The task is to find, among 8 crystals of three elements, a crystal whose band gap is 6.449 eV within 0.100 eV. Each candidate is computed in turn with PBEsol+D3(BJ) in GPAW. Before these calculations, all structures were relaxed with a different method, PBE.

We start from the mean atomic mass, which is known for all candidates:

| candidate | structure | mean atomic mass (u) |
|---|---|---|
| Ga2InAs3 | Imm2 | 79.84 |
| KInF4 | I4/mcm | 38.32 |
| SrMgF4 | Cmc2_1 | 31.32 |
| K5Ca2P3 | I4/mmm | 36.86 |
| Zn2AgAu | Heusler | 108.90 |
| Ag2IBr | P4/nmm | 105.64 |
| SrMg2P2 | P-3m1 | 39.64 |
| Ga2TlAs3 | I-4m2 | 94.77 |

Among crystals of three elements, earlier results show that the band gap is mostly smaller where the mean atomic mass is higher. This rule guides the search.

The first candidate is Zn2AgAu, whose band gap comes out as 0.000 eV. To bring the value up, the next candidate has a lower mean atomic mass: SrMgF4 (31.32 u). It returns 6.462 eV. That result matches the target of 6.449 eV, and the search stops after two runs.